The question addressed here is what strain along [111] under uniaxial stress gives CoSi2 (fluorite) a volume per atom of 12.45 Å³, to within 0.01 Å³. Each step is a calculation with r2SCAN, carried out in the unnamed code. The available settings are limited to -3, -2, -1 and 0 %.

Starting at −2 %, the value obtained is 12.39 Å³.

The current value is too low, and stretching a crystal usually gives it more volume. The search therefore continued with 0 %, which produced 12.51 Å³.

Drawing a straight line through the last two results puts the target near −1.0 %. At −1 %, the nearest setting available, the value is 12.45 Å³.

As this is close enough to the target of 12.45 Å³, no further runs were needed.